## Search among crystals that contain selenium for a target formation energy

Which of 10 crystals that contain selenium has a formation energy of -0.42 eV/atom, within 0.01 eV/atom? The formation energy is calculated with PBEsol in VASP 6.6.1, one candidate at a time.

Known values of mean atomic mass for all candidates:

```
candidate,mean atomic mass (u)
GaTlTeSe (P4/mbm),120.2
NbV3Se8 (C2/m),73.1
ZnIn4CdSe8 (C2),90.6
Zn5Te4Se (I-4),91.6
MgCd2Se3 (Immm),81.0
Li3TlTe2Se (P4/mmm),79.9
AlGaTl2Se4 (I-42m),102.7
ZnSnSe2 (P4/mmm),85.5
ZnCd3Te3Se (Amm2),108.0
Zn2TeSe (R3m),84.3
```

In earlier results for crystals that contain selenium, those whose mean atomic mass is higher mostly have a higher formation energy. The selection follows this rule, restricted to crystals that contain selenium.

AlGaTl2Se4 comes first and gives -0.62 eV/atom.

The result falls short of the target. Next is GaTlTeSe, whose mean atomic mass is higher at 120.2 u, and it gives -0.42 eV/atom.

This matches the target of -0.42 eV/atom within the tolerance, so the crystal is the one looked for.